There are 12 crystals of three elements to choose from. We want one whose formation energy is -0.827 eV/atom, to within 0.090 eV/atom. The formation energy is calculated for each candidate in turn, with SIESTA 5.4.2 at the LDA level.

We already have mean nearest-neighbour distances for all candidates from earlier calculations. They are listed below.

| candidate | structure | mean nearest-neighbour distance (Å) |
|---|---|---|
| BaSbO3 | C2/m | 2.1815 |
| TaAsCl | P-6m2 | 2.5941 |
| SrPbO2 | Pmc2_1 | 2.4179 |
| Mg5CdO6 | P-6m2 | 2.0546 |
| TaAsBr | P-6m2 | 2.6458 |
| Ti4CN3 | Cmmm | 2.0954 |
| W2TeS3 | Imm2 | 2.4457 |
| WGeO4 | P4/mmm | 2.0824 |
| VInO4 | Cmmm | 1.8928 |
| NiWSi4 | C2/m | 2.3375 |
| LiZnN | half-Heusler | 2.0795 |
| Al3Sb2As | Cmcm | 2.6854 |

Among crystals of three elements, a larger mean nearest-neighbour distance mostly goes with a higher formation energy. This comes from earlier results. It helps us pick the next candidate.

We start with Mg5CdO6. The result is -2.783 eV/atom.

Too low. We move to a larger mean nearest-neighbour distance and try TaAsCl (2.5941 Å). The result is -0.676 eV/atom.

Above target. The next choice is W2TeS3, with a smaller mean nearest-neighbour distance of 2.4457 Å. Its result is -0.800 eV/atom.

The result is close enough to the target. So this crystal is the one we wanted.